**Finding the pressure that gives YH2F (P4/mmm) a wanted band gap**

For YH2F (P4/mmm), we look for the pressure that brings the band gap to 2.235 eV, within 0.020 eV. Each setting is calculated with PBEsol, using GPAW. Only the following settings can be run: 0, 1.5, 3 and 6 GPa.

Run 1 is at 0 GPa. It gives 2.310 eV. Next run: 1.5 GPa, which gives 2.222 eV. It was chosen because the first run used a setting at one end of the range and gave too high a value, so all remaining candidates lie on one side.

This is within the tolerance, so the search stops here. For exactly 2.235 eV, interpolation between the runs suggests a setting of about 1.28 GPa.